# Finding the right band gap among crystals that contain nitrogen

Which of 11 crystals that contain nitrogen had a band gap of 0.7 eV, within 0.1 eV? The band gap was calculated for one candidate at a time with G0W0@PBE in VASP. Before these calculations, the crystal structures had been relaxed with r2SCAN.

The known mean atomic mass of the candidates is shown in the following table.

<table>
<tr><th>candidate</th><th>structure</th><th>mean atomic mass (u)</th></tr>
<tr><td>Li3N</td><td>P6_3/mmc</td><td>8.7</td></tr>
<tr><td>Y2ScIn3N6</td><td>C2</td><td>54.3</td></tr>
<tr><td>YScGa4N6</td><td>Cm</td><td>41.4</td></tr>
<tr><td>NaCNO</td><td>R3m</td><td>16.3</td></tr>
<tr><td>ScGaN2</td><td>P3m1</td><td>35.7</td></tr>
<tr><td>ScAlBN3</td><td>P3m1</td><td>20.8</td></tr>
<tr><td>LaSc4InN6</td><td>C2/m</td><td>43.1</td></tr>
<tr><td>TaNbN2</td><td>Pc</td><td>75.5</td></tr>
<tr><td>CaTaNO2</td><td>P4/mmm</td><td>53.4</td></tr>
<tr><td>HfN</td><td>NiAs type</td><td>96.2</td></tr>
<tr><td>YSc2InN4</td><td>P2/m</td><td>43.7</td></tr>
</table>

This rule held for crystals that contain nitrogen in earlier results: those with a higher mean atomic mass mostly had a smaller band gap. It shaped the order of the search. The search began with Li3N, which gave 2.1 eV. Since the value was above the target, ScAlBN3 was tried next, with a higher mean atomic mass of 20.8 u. The result was 3.9 eV. The result for ScAlBN3 moved away from the target, against the rule of thumb, so the mean atomic mass was not all that counted. The search went on. With the result too high, the next pick was Y2ScIn3N6, whose mean atomic mass was higher at 54.3 u. It gave 1.8 eV. The last two points, on a straight line, placed the target at a mean atomic mass of about 71.8 u. Among those left, TaNbN2 with 75.5 u came closest. Its result was 0.7 eV. With that result, the search had found its crystal after four runs.